For CaCN2 (R-3m), the share of Ca replaced by Mg that gives a lattice parameter a of 6.099 Å, within 0.050 Å, is sought here with LDA in GPAW 26.7.0. Calculations can be carried out only at the following settings: 0, 33.3, 66.7 and 100 %.

At 33.3 %, the first run gives 5.996 Å. Since the value is too low and a single run gives no direction, a second run follows at 66.7 %, giving 5.764 Å. This moved away from the target, so 0 %, on the other side, is tried next and gives 6.226 Å. None of the available settings gives a result within the tolerance. The target of 6.099 Å falls between the results of the neighbouring settings 0 % and 33.3 %. 33.3 % is the closer of the two, with 5.996 Å, and a straight line between both results meets the target at about 18 %.